The task: find one of 9 crystals of space group R-3m whose elastic constant C44 is 31.11 GPa, within 3.00 GPa. We calculate candidates one by one with PET-OMat-S in UPET 0.3.1.

Earlier calculations give the mean nearest-neighbour distance of each candidate. The table lists them.

```
candidate	mean nearest-neighbour distance (Å)
TiCu	2.696
Cu4GeTe5	2.767
ScAl2InN4	2.140
Ta2NiRuSi2	2.508
MgAl4	2.846
Mg3AlSi8	2.520
HfTiGe2	2.634
Sc7GaN8	2.239
NiRu3Si8	2.418
```

We draw on earlier results for crystals of space group R-3m. In these, a larger mean nearest-neighbour distance mostly means a lower elastic constant C44. That steers the choice.

1. Candidate one is ScAl2InN4. The calculation gives 123.08 GPa.
2. Above the target. Next comes Cu4GeTe5, with a larger mean nearest-neighbour distance of 2.767 Å. It gives 36.17 GPa.
3. The linear estimate gives a mean nearest-neighbour distance of about 2.804 Å. Of the crystals left, MgAl4 lies nearest, at 2.846 Å. We get 31.02 GPa.

So this crystal is the one we want. The search ends.